For SiC (P6_3mc), the uniaxial strain along z is sought at which the energy above the undeformed crystal equals 9 meV/atom within a tolerance of 1 meV/atom. The calculations are done with PBE in the unnamed code. Calculations can be carried out only at the following settings: +0.75, +1.5, +2.25 and +3 %.

At +3 %, the first calculation yields 15 meV/atom. It is known that the energy rises as the crystal is deformed further. As the value so far is too high, the next setting lies on the side this indicates, and the run at +2.25 % gives 8 meV/atom. This lies within the tolerance of the target value, and no further runs are needed.